The search described here concerns the biaxial strain in the (0001) plane at which the in-plane stress of AlGa3InSb5 (R3m) attains −1.038 GPa, allowing a deviation of 0.200 GPa. It relies on calculations with PBE, run in VASP. For this purpose, computations are limited to the values -2, -1, +1 and +2 %.

At −2 %, the first run produces a value of −2.117 GPa. The result so far is too low. The relation that more stretching needs more tensile stress determines the side on which the search continues, and the calculation at +1 % yields 0.927 GPa.

A linear estimate based on the last two results places the target near −0.9 %. The run is therefore made at −1 %, the closest available setting, and yields −1.021 GPa. This value lies within the tolerance, and the search concludes.

For reference, the runs are tabulated below in the order of their execution.

```
strain (%),in-plane stress (GPa)
-2,-2.117
1,0.927
-1,-1.021
```